**Screening crystals that contain phosphorus for a set longitudinal speed of sound**

Which of 13 crystals that contain phosphorus has a longitudinal speed of sound of 7.55 km/s, within 0.20 km/s? We calculate the longitudinal speed of sound with MACE-MPA-0 in MACE 0.3.16, one candidate at a time.

The mean atomic mass of the candidates is already available and is listed here.

<table>
<tr><th>candidate</th><th>mean atomic mass (u)</th></tr>
<tr><td>CoW4P (P4/mcc)</td><td>137.5</td></tr>
<tr><td>GaTlAsP (Pmm2)</td><td>95.0</td></tr>
<tr><td>ScZr2Ru3P3 (Amm2)</td><td>69.3</td></tr>
<tr><td>MnCo2WP2 (Pmn2_1)</td><td>69.8</td></tr>
<tr><td>In2AsP (P-4m2)</td><td>83.9</td></tr>
<tr><td>CsScPBr (R3m)</td><td>72.2</td></tr>
<tr><td>Sc2AlGa3P3N3 (Cm)</td><td>38.4</td></tr>
<tr><td>GaB3P4 (P-43m)</td><td>28.3</td></tr>
<tr><td>TaNbP2 (C2/m)</td><td>84.0</td></tr>
<tr><td>Ga3AsPN (P3m1)</td><td>54.8</td></tr>
<tr><td>TiNbPC (P4/mmm)</td><td>45.9</td></tr>
<tr><td>AlP (rock salt)</td><td>29.0</td></tr>
<tr><td>B8Sb4AsP3 (I-4m2)</td><td>46.3</td></tr>
</table>

Earlier results show that, for crystals that contain phosphorus, the longitudinal speed of sound is mostly lower where the mean atomic mass is higher. This is the rule we use to pick candidates.

Starting with GaTlAsP, we find a longitudinal speed of sound of 3.74 km/s.

That is too low, so next we take a crystal with a lower mean atomic mass: AlP, whose mean atomic mass is 29.0 u. It gives 7.46 km/s.

This is the crystal that meets the target, found after two runs.